We are looking among 12 crystals of four elements for one with a density of 3.972 g/cm³, give or take 0.100 g/cm³. Each candidate is calculated separately with PET-OMat-S+D3(BJ) in UPET.

We already have the mean atomic mass of each candidate, shown below.

| candidate | structure | mean atomic mass (u) |
|---|---|---|
| ZnCdSeS | P3m1 | 72.2 |
| ScAlGaN3 | P3m1 | 30.6 |
| Bi2As2Te3Se3 | Cm | 118.8 |
| LaAgTeSe | R3m | 113.3 |
| NaLaMg4As4 | P2/m | 55.9 |
| ZrSnN2Cl2 | C2/m | 51.5 |
| CsRbMgSe2 | P-4m2 | 80.1 |
| AlGaCu2Te4 | I-4 | 91.8 |
| GaB3P2N2 | Imm2 | 24.0 |
| ScInB2S6 | R-3 | 37.4 |
| Cs2SnPbCl6 | P4/m | 80.4 |
| Bi2Sb2Te3S3 | Cm | 114.0 |

Among crystals of four elements, a higher mean atomic mass has mostly gone with a higher density in earlier results. That guides which candidate we try.

The first candidate is ScInB2S6, and its density comes out as 3.267 g/cm³.

Too low, which points to a higher mean atomic mass. NaLaMg4As4, at 55.9 u, gives 3.981 g/cm³.

This is the crystal we were after, found after two runs.